## Screening crystals of space group Pmma that contain zinc by mean nearest-neighbour distance

Among 9 crystals of space group Pmma that contain zinc, the aim was a mean nearest-neighbour distance of 2.85 Å to within 0.04 Å. Each candidate was calculated in turn with PBE in the unnamed plane-wave code.

Below is the mean atomic mass of each candidate, which was known before the search.

| candidate | mean atomic mass (u) |
|---|---|
| MgZn | 45 |
| ZnCdGeO4 | 45 |
| ZnCdPbO4 | 64 |
| ZnCu | 64 |
| ZnCdSnO4 | 51 |
| ZnCdSiO4 | 39 |
| ZnIn | 90 |
| ZnPb | 136 |
| ZnAl | 46 |

We relied on a trend seen earlier for crystals of space group Pmma that contain zinc, where those with a higher mean atomic mass mostly also had a larger mean nearest-neighbour distance. For the first candidate, ZnCu, the mean nearest-neighbour distance came out as 2.57 Å. To bring the value up, we picked ZnIn, with a higher mean atomic mass of 90 u, and obtained 2.86 Å. With this result the crystal was identified, and the search was complete.